Our aim is to find the biaxial strain in the (001) plane at which CdCu2SnS4 (I-42m) has an in-plane stress of -1.85 GPa, within 0.20 GPa. To this end we carry out a series of PBEsol calculations in GPAW 26.7.0. Here the choice is limited: a run can be performed at -2.4, -1.2, +1.2 and +2.4 %, and at no other setting.

The search opens with a run at +1.2 %, which gives 0.87 GPa. To correct a value that is too high, we use the fact that more stretching needs more tensile stress. It points to -2.4 % as the next setting, for which we find -1.89 GPa. That falls within the tolerance, so no further runs are needed, and the search is complete after two runs. To reach exactly -1.85 GPa, interpolation between the runs indicates a setting of about -2.35 %.